Here is the question. Which of these 12 crystals of space group R-3 has a maximum zone-centre phonon frequency without LO shift of 225 cm⁻¹, within 30 cm⁻¹? We calculate the maximum zone-centre phonon frequency without LO shift one candidate at a time, with PBE in VASP. We start from what earlier calculations give us. That is the volume per atom of every candidate, listed below.

```
candidate  volume per atom (Å³)
CdTiO3                   12.258
MgGeO3                   10.075
TaNbAg2O6                12.421
TiGeO3                   15.675
CaPdBr6                  30.018
CsBiF6                   20.787
Na2TaSbO6                12.046
SrSnB2O6                 12.346
Zr8O13                   14.669
MgTiB2O6                  9.381
LiNbO3                   11.444
CaPdCl6                  25.346
```

Here is a rule of thumb for crystals of space group R-3. When the volume per atom is larger, the maximum zone-centre phonon frequency without LO shift is mostly lower. Earlier results support this, and we use it to choose.

We start with CaPdCl6. The result is 305 cm⁻¹. The result is too high, so the next volume per atom should be larger. CaPdBr6 has 30.018 Å³. It gives 227 cm⁻¹. That result falls inside the tolerance. The search ends here with this crystal, after two runs.